We search for the pressure that brings the mean nearest-neighbour distance of AlRh (CsCl type) to 2.565 Å within 0.001 Å, using PET-OMAD-S in UPET 0.3.1. The available runs cover 0, 1.5, 3 and 6 GPa and no settings in between.

Starting at 0 GPa, the result is 2.572 Å.

The current result is too high, and pressure usually brings the atoms closer together. The search therefore tries 1.5 GPa next and obtains 2.565 Å.

That meets the target of 2.565 Å within the tolerance, and the search stops.